Setting the density of Ti2NiMo3 (P3m1) through the pressure

For Ti2NiMo3 (P3m1), the pressure is sought at which the density comes to 8.21 g/cm³ within 0.02 g/cm³. The runs use PBEsol in VASP 6.6.1. Calculations are available only at the following settings: 0, 2.5, 5 and 10 GPa.

At 5 GPa, the first run yields 8.41 g/cm³.

It is known that pressure raises the density. As the value is too high, the search moves to 0 GPa and obtains 8.21 g/cm³.

This meets the target of 8.21 g/cm³: 0 GPa gives 8.21 g/cm³, after two runs.